### Choosing the share of Ga replaced by In that gives AlGa3O6 (Cm) its target band gap

Which share of Ga replaced by In gives AlGa3O6 (Cm) a band gap of 1.84 eV, within 0.08 eV? Runs with r2SCAN+D4 in the unnamed plane-wave code settle this. Calculations can only be run at the following settings: 0, 33.3, 66.7 and 100 %.

Run 1 at 0 %: 3.53 eV. The first run, at the outermost setting, gave a value that is too high. With that, the search can only move in one direction. Next comes 33.3 %, with a result of 3.00 eV. Not far enough yet. Going on to 100 % gives 1.84 eV. That lies within the tolerance, and the search is complete after three runs.